# ZrTi2N3 (I4/mmm): density against strain along [100] under uniaxial stress

At which strain along [100] under uniaxial stress does the density of ZrTi2N3 (I4/mmm) reach 6.02 g/cm³, within 0.01 g/cm³? Calculations with MACE-MPA-0 in MACE answer this. The available settings are -4.5, -3, -1.5 and 0 %, and no others.

At 0 %, the first run gives 5.94 g/cm³. At this point the value is too low. The next setting follows from a known fact: stretching a crystal usually lowers its density. So we take -3 %. This gives 6.02 g/cm³. The value lies within the tolerance, so we stop.